# TiNbAl5Cu (P4/mmm): reaching a target mean nearest-neighbour distance by varying the biaxial strain in the (001) plane

Search for TiNbAl5Cu (P4/mmm): at what biaxial strain in the (001) plane is the mean nearest-neighbour distance equal to 2.721 Å, within 0.005 Å? Each run is a PET-MAD-S 1.6 calculation in UPET 0.3.1. Runs are available only at -2, -1, 0, +1 and +2 %.

The search starts at 0 %. The result is 2.693 Å.

The value so far is too low. Since stretching a crystal usually moves its atoms apart, the next setting is +1 %. It gives 2.720 Å. This meets the target of 2.721 Å. No further runs.